### Searching crystals of space group Im-3m for a wanted transverse speed of sound

Here the candidates are 12 crystals of space group Im-3m, and the target is a transverse speed of sound of 1.28 km/s within 0.10 km/s. We compute it with PBEsol in VASP for one crystal at a time.

Previous calculations have already given the mean nearest-neighbour distance of all candidates, summarised below.

```
candidate,mean nearest-neighbour distance (Å)
Ca12SiSn3O4,2.5707
Cs3RbI4,3.8792
CsK3Au4,3.4337
Al4RhIr3,2.5864
Sc4CuAg3,2.8981
Al4Ni3Os,2.5159
Al4CoRu3,2.5511
Cs3RbBr4,3.6480
Ga4CoIr3,2.5880
Y3ScAg4,3.0613
Al4NiOs3,2.5731
Ti4BeRu3,2.6196
```

Previous results for crystals of space group Im-3m indicate that the transverse speed of sound is mostly lower when the mean nearest-neighbour distance is larger. That helps us choose among the candidates. Starting with Ti4BeRu3, we find a transverse speed of sound of 3.75 km/s. That is too high, so the next candidate has a larger mean nearest-neighbour distance: Cs3RbI4, with 3.8792 Å. It gives 1.31 km/s. The search ends here, since this is the crystal we wanted.